Exercise: finding a target Debye temperature among crystals that contain silicon

Among 11 crystals that contain silicon, which one has a Debye temperature of 645.2 K, to within 10.0 K? Each candidate is calculated in turn with PBEsol, using the unnamed plane-wave code. The table below lists the volume per atom of every candidate, taken from earlier calculations.

| candidate | structure | volume per atom (Å³) |
|---|---|---|
| SrCdSi | P-6m2 | 26.14 |
| Ti2TaSi2 | P4/mbm | 14.94 |
| Si4GeSn2C5 | Cm | 13.56 |
| MoSiC2 | P6_3mc | 11.48 |
| Ru8SiGe7 | R3 | 13.94 |
| NbSi3N4 | Pm-3m | 9.81 |
| Zn2Si | antifluorite | 16.39 |
| SiGeSn2O8 | P2/m | 10.35 |
| Sr2SiO4 | I4/mmm | 11.86 |
| Y2CdSiO6 | R-3 | 11.56 |
| Ti2Pt2SiGe | R3m | 16.94 |

To guide the choice, we rely on earlier results for crystals that contain silicon: where the volume per atom is larger, the Debye temperature is mostly lower. For Ti2TaSi2, the first candidate, the calculated Debye temperature is 541.2 K. The result is below the target, so we move to a crystal with a smaller volume per atom. We choose MoSiC2 (11.48 Å³), which gives 642.4 K. The target of 645.2 K is met within the tolerance, so this is the crystal we wanted.